To find the strain along [0001] under uniaxial stress at which Al2Cu2Au3Pd2 (P3m1) attains a volume per atom of 14.738 Å³, within 0.009 Å³, we performed a series of PBEsol calculations with VASP. Since runs are possible only at -0.75, 0, +0.75 and +1.5 %, the answer is restricted to these values.

The first calculation, at 0 %, gives 14.673 Å³. It is known that stretching a crystal usually gives it more volume. As the current result was too low, this pointed to +0.75 % as the next setting, and the run there gave 14.717 Å³.

The direction of the last step was correct, but its size was insufficient. A run further along, at +1.5 %, gives 14.761 Å³. The target of 14.738 Å³ falls between the results obtained at +0.75 % and +1.5 %, which are neighbours among the available settings. Neither result is within the tolerance, however, and the search therefore found no setting. The closest is +0.75 %, which gave 14.717 Å³, while linear interpolation puts the crossing at about +1.11 %.